### Finding the thickness of a film with (10-10) faces at which InP (wurtzite) reaches a set mean nearest-neighbour distance

Goal: the thickness of a film with (10-10) faces at which the mean nearest-neighbour distance of InP (wurtzite) reaches 2.540 Å, within 0.001 Å. Calculations use PBE in Quantum ESPRESSO. The choice is limited to 3.6, 7.3, 10.9 and 14.6 Å. Runs at other settings are not possible.

The first run is at 3.6 Å. It gives 2.521 Å.

Run one was at an extreme setting. The value was below the target. Only one direction is left to search. 7.3 Å was tried next. Result: 2.526 Å.

Right direction, too short a step. Next: 10.9 Å. Result: 2.540 Å.

The target was 2.540 Å. This result is within the tolerance. No further runs are needed.